Which of 10 crystals of three elements has a mean nearest-neighbour distance of 3.00 Å, within 0.04 Å? Calculations in the chgnet package with CHGNet 0.3.0+D3(BJ) answer this, one candidate after another.

The table below lists the mean atomic mass of each candidate. These values are already known.

| candidate | structure | mean atomic mass (u) |
|---|---|---|
| GaInP2 | P3m1 | 61.62 |
| Sb2Te2Se | R-3m | 115.54 |
| Rb2SnF6 | P-3m1 | 44.85 |
| YGaSe3 | P3m1 | 79.11 |
| AlInO3 | Imma | 37.96 |
| Cd4Te3S | P-43m | 108.06 |
| Bi2Te2Se | R-3m | 150.43 |
| CaH2O2 | P-3m1 | 14.82 |
| Ta2ZnO6 | C2/m | 58.14 |
| Ga2SeS | P-3m1 | 62.62 |

Within crystals of three elements, crystals with a higher mean atomic mass mostly show a larger mean nearest-neighbour distance. This comes from earlier results. It guides which candidate we try.

1. The first crystal tried is CaH2O2. The result is 1.25 Å.
2. The value is too low. We therefore choose a crystal with a higher mean atomic mass. That crystal is Bi2Te2Se, with 150.43 u. It gives 3.05 Å.
3. The value is too high. We therefore choose a crystal with a lower mean atomic mass. That crystal is Sb2Te2Se, with 115.54 u. It gives 2.98 Å.

Sb2Te2Se meets the target. Its value is 2.98 Å.